Using VASP 6.6.1 with PBEsol, we search for the pressure at which Cd (hcp) reaches a lattice parameter a of 2.9711 Å, within 0.0030 Å. Calculations are available only at the following settings: 0, 2, 4 and 6 GPa.

We start at 2 GPa and obtain 2.9510 Å. The value so far is too low. Since pressure usually shortens the lattice parameters, the next setting should lie on the side this indicates, so we try 0 GPa. It gives 2.9693 Å. With this, the target of 2.9711 Å is met within the tolerance, and the search is complete.